Calculations with PBEsol in Quantum ESPRESSO 7.5 are used to search 9 crystals of space group I-4. The target is a refractive index of 2.711, with a tolerance of 0.040. One candidate is calculated at a time.

The table below gives the band gap of each candidate, taken from earlier calculations.

```
candidate  band gap (eV)
LiH2N                3.3
HfSnS4               1.5
AlInCdSe4            1.4
Zn2GaPN4             2.5
MgGa2GeN4            2.0
HfGe5N8              1.4
BAsO4                4.4
LiGeBO4              4.6
Ga2HgS4              1.6
```

Earlier results suggest a rule that holds for crystals of space group I-4. Where the band gap is larger, the refractive index is mostly lower. We follow this rule in choosing candidates. We begin with LiGeBO4. The result is 1.748. The value is too low. A smaller band gap is called for, so HfSnS4 comes next (1.5 eV). The result is 2.401. Too low. We move to a smaller band gap and select AlInCdSe4, with 1.4 eV. There the value is 2.723. This is the crystal we were looking for.